I look for the biaxial strain in the (001) plane at which the mean nearest-neighbour distance of Ba2CuAg3O4 (C2/m) comes to 2.125 Å, within 0.001 Å, using CHGNet 0.3.0 in the chgnet package. I could only run the calculations at -1.2, 0, +1.2 and +2.4 %.

The run at +2.4 % comes first and gives 2.140 Å. So far the result is too high, and stretching a crystal usually moves its atoms apart. I therefore tried +1.2 % next and got 2.132 Å. A straight line through the last two runs reaches the target at about +0.1 %. The nearest available setting is 0 %, which gives 2.125 Å. With this, the search is done. The result is within the tolerance, and it took three runs.